## The band gap of crystals that contain lithium and the search for a match

Among 11 crystals that contain lithium, we seek one whose band gap is 3.6 eV, within 0.2 eV. Calculations with HSE06 in PySCF check the candidates one at a time. The crystal structures were relaxed beforehand with a different method, PBEsol.

For each candidate, the table shows its known mean atomic mass.

```
candidate           structure  mean atomic mass (u)
NaLiTe                 P4/nmm                    53
LiIn3As2Se2             P-4m2                    82
CaLiF3       cubic perovskite                    21
LiH                 rock salt                     4
LiSbF6                  Fm-3m                    30
LiGaTe2                 I-42d                    83
LiAgS            half-Heusler                    49
LiGaS2                  P-3m1                    35
Li2BrCl                Pmc2_1                    32
Li2GaInTe4                I-4                    89
KLiSe                  P4/nmm                    42
```

The choice follows a trend seen in earlier results for crystals that contain lithium. In these crystals, the band gap mostly falls as the mean atomic mass rises. A higher mean atomic mass usually means a smaller band gap.

1. The first candidate is LiAgS. Its band gap comes out at 1.0 eV.
2. That is too low. So the next crystal should have a lower mean atomic mass. We pick CaLiF3, with 21 u. It gives 9.3 eV.
3. Fitting a straight line to the last two results gives a mean atomic mass of about 40 u. So KLiSe is next, at 42 u. Its result is 3.5 eV.

That matches the target of 3.6 eV. The search ends here, after three runs.